### The density of Al3Ga3P2N4 (Cm) as a function of biaxial strain in the (001) plane

The search concerns Al3Ga3P2N4 (Cm) and asks which biaxial strain in the (001) plane brings its density to 4.381 g/cm³, within 0.010 g/cm³. The answer is obtained from PET-MAD-S 1.6 calculations in UPET 0.3.1. Calculations are available only at -3.6, -2.4, -1.2 and 0 %.

Initially, a run is made at 0 %. It returns 4.191 g/cm³. So far the result is too low. It is known that stretching a crystal usually lowers its density. The search therefore moves to -2.4 %, and the result there is 4.317 g/cm³. A straight line through the two most recent results suggests the target near -3.6 %. The closest available setting is at -3.6 %, and there the value is 4.382 g/cm³. This is within the tolerance of the target, and the search ends here.